Calculations with PBE in Quantum ESPRESSO were used to find the biaxial strain in the (0001) plane at which the mean nearest-neighbour distance of K4NaCl5 (R-3m) is 3.134 Å, within 0.002 Å. The setting can only take the values -1.2, 0, +1.2 and +2.4 %.

The initial calculation at 0 % gives 3.105 Å. Current result: too low. Stretching a crystal usually moves its atoms apart, so the correction points one way, and +1.2 % is the next run. It gives 3.119 Å. Fitting a line through the last two results puts the target near +2.5 %. I ran the nearest setting, +2.4 %: 3.133 Å. This meets the target within the tolerance. Total: three runs.